Using PBEsol in VASP, we search for the biaxial strain in the (0001) plane that gives TaSiC2 (P3m1) a mean nearest-neighbour distance of 1.9464 Å, within 0.0010 Å. The choice is limited to -1.6, -0.8, 0, +0.8 and +1.6 %, because runs were possible only at these settings.

At 0 %, the first calculation gives 1.9581 Å. Up to this point the value was too high. It is known that stretching a crystal usually moves its atoms apart, so the search moved to −0.8 % and obtained 1.9523 Å. From a straight line through the last two runs, the target should be reached near −1.61 %. The run at −1.6 %, the nearest available setting, gives 1.9463 Å. The run at −1.6 % gives 1.9463 Å, which meets the target of 1.9464 Å. In total, three runs were needed.